Picking out one of the crystals of space group P6_3/mmc by its mean nearest-neighbour distance

Here 11 crystals of space group P6_3/mmc are screened for a mean nearest-neighbour distance of 2.619 Å, with a tolerance of 0.020 Å, by calculating one candidate after the other with TPSS in VASP. Below are the candidates together with their mean atomic mass, which is known already.

| candidate | mean atomic mass (u) |
|---|---|
| MgIn2Pb | 115 |
| MgO | 20 |
| Ti3Sn | 66 |
| Al | 27 |
| TiGe | 60 |
| SrO | 52 |
| Si | 28 |
| Au | 197 |
| Al3Ge | 38 |
| RuSi | 65 |
| Sn | 119 |

Among crystals of space group P6_3/mmc, earlier results indicate that a higher mean atomic mass usually goes with a larger mean nearest-neighbour distance. That trend is used to guide the search.

1. First up is MgIn2Pb, with a result of 3.120 Å.
2. As the result lies above the target, the search continues with Al3Ge, where the mean atomic mass is lower at 38 u, and obtains 2.847 Å.
3. Being too high, this calls for a candidate with a mean atomic mass that is lower. MgO, at 20 u, gives 2.024 Å.
4. From a straight line through the last two points, the target should lie at a mean atomic mass of around 33 u. Si, at 28 u, is the closest of those left and gives 2.357 Å.

Going by the results so far and the rule that guided the search, the crystal we want should have a mean atomic mass somewhere between 28 u and 38 u, but none of the candidates still untried falls in that range. The closest result came from Al3Ge, at 2.847 Å, so this is where the search ends after four runs.